Volume per atom of Si4SnC5 (I-4m2) as a function of share of Si replaced by Ge

The question is at which share of Si replaced by Ge the volume per atom of Si4SnC5 (I-4m2) reaches 13.077 Å³, within 0.070 Å³. We answer it with PBE calculations in GPAW 26.7.0. For this question, the choice is limited to 0, 25, 62.5, 87.5 and 100 %, since those are the only settings at which runs are possible.

A first calculation at 0 % returns 11.575 Å³. We began at the edge of the range of settings, and the value fell short. The search can only continue on the remaining side, and the next candidate is 62.5 %, giving 12.493 Å³. We moved toward the target but did not reach it, so we continue to 87.5 %. The result is 12.873 Å³. The last change helped but fell short. Pushing on to 100 % yields 13.069 Å³. This falls inside the tolerance, so no further runs are needed. In total the search took four runs.

The runs described above are listed here in the order in which they were carried out.

| share replaced (%) | volume per atom (Å³) |
|---|---|
| 0 | 11.575 |
| 62.5 | 12.493 |
| 87.5 | 12.873 |
| 100 | 13.069 |